The aim is to find the share of Nb replaced by Ta at which the lattice parameter b of NbW (Amm2) reaches 4.609 Å, within 0.001 Å. Calculations with PBE in Quantum ESPRESSO are used to answer this. At settings other than 0, 16.7, 66.7, 83.3 and 100 %, no runs could be done.

We start at 0 %, which gives 4.579 Å. With the first run at the limit of the range and its value too low, only the settings on the far side were left to try. 66.7 % came next and gave 4.606 Å. The last step went the right way but not far enough, so the next run is at 100 %, further on. It gives 4.619 Å. The target lies between the results at 66.7 % and 100 %, so the next run is at 83.3 %, between them. It gives 4.613 Å. The target of 4.609 Å lies between the results for 66.7 % and 83.3 %, which are neighbours among the available settings. Neither result is within the tolerance, so the search found no matching setting. The nearest is 66.7 % at 4.606 Å, and linear interpolation puts the target at about 74 %.